### Finding a crystal with a given minimum optical phonon frequency among crystals of space group Cm that contain sulfur

This record follows a search through 8 crystals of space group Cm that contain sulfur for a minimum optical phonon frequency of 39 cm⁻¹, within 2 cm⁻¹. Each candidate is calculated in turn with PBE+D3(BJ), using VASP.

Earlier calculations provide the mean nearest-neighbour distance for all candidates. They are collected here.

```json
[
  {"candidate": "As2Se2S", "mean nearest-neighbour distance (Å)": 2.4603},
  {"candidate": "In4Te2SeS", "mean nearest-neighbour distance (Å)": 2.6700},
  {"candidate": "WMoSeS3", "mean nearest-neighbour distance (Å)": 2.4214},
  {"candidate": "In4Se3S", "mean nearest-neighbour distance (Å)": 2.6153},
  {"candidate": "WMoTe2S2", "mean nearest-neighbour distance (Å)": 2.5136},
  {"candidate": "Ga4Te2SeS", "mean nearest-neighbour distance (Å)": 2.4723},
  {"candidate": "Sb4Te3Se2S", "mean nearest-neighbour distance (Å)": 2.9010},
  {"candidate": "Al4Te2SeS", "mean nearest-neighbour distance (Å)": 2.4604}
]
```

In earlier results for crystals of space group Cm that contain sulfur, the minimum optical phonon frequency was mostly lower when the mean nearest-neighbour distance was larger. The next candidate is chosen with this in mind. We start with In4Te2SeS. Its minimum optical phonon frequency is 35 cm⁻¹. The value lies below the target. The next candidate, In4Se3S, has a smaller mean nearest-neighbour distance of 2.6153 Å and yields 40 cm⁻¹. That matches the target of 39 cm⁻¹, so this crystal is the one sought.